For WMoS4 (single layer), we searched for the biaxial strain in its plane yielding a minimum optical phonon frequency of 141.7 cm⁻¹ within 0.4 cm⁻¹, with each run calculated at the PBE level in VASP. Runs can be carried out only at -1, 0, +1 and +2 %, with no intermediate settings.

At -1 %, the initial run returns 144.9 cm⁻¹.

With the first run placed at one end of the range of settings and its result too high, all remaining candidates lie on a single side. Among them, 0 % comes next, and it gives 141.7 cm⁻¹. With this result inside the tolerance, the search stops, having taken two runs in total.